### Search among crystals that contain sodium for a target band gap

The question is which of 13 crystals that contain sodium has a band gap of 2.86 eV, within 0.09 eV. The band gap is calculated for one candidate at a time with PBEsol in GPAW. From earlier calculations, the following values of formation energy are available for the candidates:

\begin{tabular}{lrr}
\hline
candidate & structure & formation energy (eV/atom) \\
\hline
Na4PbO3 & Cc & -1.2783 \\
NaTa2O6 & Fd-3m & -2.3776 \\
KNa3Al2In2 & P-4m2 & 0.0421 \\
NaNbN2 & R-3m & -0.8994 \\
Na2Se2S & Cmc2\_1 & -0.6378 \\
Na6LiAgS4 & C2/m & -0.9704 \\
Na2S3 & Cmc2\_1 & -0.7030 \\
Na2WSnO6 & R-3 & -2.0034 \\
Na10In2Se3S5 & P1 & -1.0115 \\
NaO2 & Pnnm & -0.7568 \\
NaRhGe3 & I4mm & -0.2320 \\
KNaLi2Te2 & Pccm & -1.0153 \\
Na2Sr2CS & P-6 & -0.2444 \\
\hline
\end{tabular}

The candidates were chosen with the help of a trend seen in earlier results for crystals that contain sodium: where the formation energy is higher, the band gap is mostly smaller. The first candidate is Na2Se2S, for which 0.59 eV is obtained. The result is below the target. Na2WSnO6, whose formation energy is lower (-2.0034 eV/atom), is calculated next, and 2.86 eV is obtained. Since the result lies within the tolerance of the target, the search among the crystals is ended here, after two runs.